One candidate at a time, revPBE calculations in GPAW are used to find which of 8 crystals of space group P6_3mc reaches a lattice parameter a of 3.13 Å, to within 0.04 Å.

Already available for all candidates is the mean atomic mass:

```
candidate	mean atomic mass (u)
Ga3As2P	65.00
ScGaAu	103.88
NaSnN	51.90
ScAuC	84.65
HfC	95.25
ScAlAu	89.64
ScAuGe	104.85
SiC	20.05
```

Previous results show that, for crystals of space group P6_3mc, the mean atomic masses and lattice parameters a mostly rise together: a higher mean atomic mass goes with a larger lattice parameter a. The choice was made accordingly.

First run, ScAuC: lattice parameter a 3.81 Å.

Since the result is too high, NaSnN follows, its mean atomic mass being lower at 51.90 u. It gives 3.38 Å.

This is too high, so a crystal with a lower mean atomic mass is taken next: SiC, with 20.05 u. It gives 3.11 Å.

This matches the target within the tolerance, and the search ends with this crystal.